I searched for the pressure at which the calculated band gap of LuYAl2O6 (P-3m1) equals 4.07 eV within 0.02 eV. All runs used PBE in GPAW. All structures had first been relaxed using PBEsol. I could run the calculations only at the following settings: 0, 5, 10 and 20 GPa.

A first run at 0 GPa resulted in 3.62 eV. At the extreme setting used first, the result came out too low. This left settings on one side only, and the following run, at 10 GPa, gave 3.87 eV. According to a linear estimate, the target lies at about 18.0 GPa. The run at 20 GPa, as close to this as the settings allow, gave 4.07 eV. The result meets the target of 4.07 eV within the tolerance, which ended the search after three runs.